The aim is to find the biaxial strain in the (001) plane at which the volume per atom of MnAu2 (I4/mmm) reaches 16.098 Å³, within 0.040 Å³. This is determined from AM05 calculations in VASP. The available settings are limited to -3, -1.5, 0, +1.5 and +3 %.

The search begins at 0 %, which gives 15.928 Å³. The value so far is too low. Since stretching a crystal usually gives it more volume, the next setting is +3 %, which gives 16.384 Å³. A linear estimate based on the last two runs gives roughly +1.1 %. The next run uses +1.5 %, nearest to that, and yields 16.121 Å³. This run is within the tolerance. No further settings are tried.